# Finding the biaxial strain in the (0001) plane that gives NiAgAsCl (R3m) a chosen volume per atom

Which biaxial strain in the (0001) plane gives NiAgAsCl (R3m) a volume per atom of 18.01 Å³ within 0.02 Å³? Runs with PBEsol in SIESTA answer this. Of all settings, only -0.8, 0, +0.8 and +1.6 % can be used for runs.

At 0 %: 17.68 Å³. The value so far is too low. Since stretching a crystal usually gives it more volume, the next setting is +1.6 %, which gives 18.00 Å³. That matches 18.01 Å³ within tolerance, and the search stops here, after two runs.